# Crystals that contain indium screened for a given mean nearest-neighbour distance

The aim was to find which of 9 crystals that contain indium had a mean nearest-neighbour distance of 2.749 Å, within 0.020 Å. The mean nearest-neighbour distance was calculated for one candidate at a time with MACE-MPA-0+D3(BJ) in MACE. The table below lists the known mean atomic mass of each candidate.

| candidate | mean atomic mass (u) |
|---|---|
| AlIn2Sb3 (P3m1) | 103.7 |
| GaInTeS (Pmn2_1) | 86.1 |
| InTe (C2/m) | 121.2 |
| Zn3In3AsP2Te3 (Cm) | 88.4 |
| InAlN2 (Pmn2_1) | 42.5 |
| In6AsP5 (Cm) | 76.6 |
| Ba3In2O6 (I4/mmm) | 67.1 |
| In8As5P3 (P2) | 86.6 |
| GaInCdSe4 (I-4) | 87.5 |

The candidates were ordered using earlier results for crystals that contain indium: in those, a higher mean atomic mass mostly meant a larger mean nearest-neighbour distance.

Zn3In3AsP2Te3 came first and gave a mean nearest-neighbour distance of 2.485 Å. Being too low, the result pointed to a higher mean atomic mass. AlIn2Sb3 (103.7 u) was calculated next and gave 2.745 Å. That result was within the tolerance, and the search among the crystals ended with this one.